Using GLLB-SC in GPAW, the band gap was calculated for one candidate at a time, to find which of 12 crystals that contain silicon reaches 8.6 eV, within 0.3 eV. Structures were relaxed with r2SCAN first, and the properties were then calculated on those fixed structures with a different method.

The candidates are listed below together with their mean atomic mass, which was already available.

<table>
<tr><th>candidate</th><th>mean atomic mass (u)</th></tr>
<tr><td>Si7Sn (P-43m)</td><td>39</td></tr>
<tr><td>Mg2SiO4 (Pnma)</td><td>20</td></tr>
<tr><td>ZnSiCl6 (R-3)</td><td>38</td></tr>
<tr><td>Si3Ge4Sn (Pmm2)</td><td>62</td></tr>
<tr><td>Si22SnC (Amm2)</td><td>31</td></tr>
<tr><td>Si7Sn (Amm2)</td><td>39</td></tr>
<tr><td>Si2SnO6 (C222)</td><td>30</td></tr>
<tr><td>TaAlSiGeO8 (I-4m2)</td><td>36</td></tr>
<tr><td>TiSiS4 (I4_1/amd)</td><td>34</td></tr>
<tr><td>Ti2Si3C5 (P3m1)</td><td>24</td></tr>
<tr><td>HfSi2O6 (C222)</td><td>37</td></tr>
<tr><td>SiGe3C4 (P-43m)</td><td>37</td></tr>
</table>

The choice is guided by earlier results for crystals that contain silicon. In these, crystals with a higher mean atomic mass mostly have a smaller band gap.

A first calculation for ZnSiCl6 yields a band gap of 4.3 eV. The result lies below the target. We therefore moved to a lower mean atomic mass and tried Ti2Si3C5 (24 u), which gives 2.2 eV. Contrary to the rule of thumb, Ti2Si3C5 took the value further from the target. The mean atomic mass is evidently not the only factor, so the search carries on. Since the value is too low, the next candidate should have a lower mean atomic mass. That is Mg2SiO4, at 20 u, and it yields 8.6 eV. The search is finished: this is the crystal that was sought, found after three runs.